Here we search for the strain along [110] under uniaxial stress that gives Al2SbAs (P-4m2) a uniaxial stress of -0.676 GPa, with a tolerance of 0.100 GPa, by running PBE calculations in CP2K. Runs are available at -2, -1, +1 and +2 % and at no other settings.

We start at +1 % and get 0.655 GPa. A value that is too high can be corrected with some basic physics: more stretching needs more tensile stress. So we move to -2 %. This gives -1.236 GPa. A linear estimate from the last two runs points to about -1.1 %. The nearest setting available is -1 %, and there the result is -0.630 GPa. This lies within the tolerance, so we are done.

The table below lists every run described above, in the order in which it was made.

```
strain (%)  uniaxial stress (GPa)
1                           0.655
-2                         -1.236
-1                         -0.630
```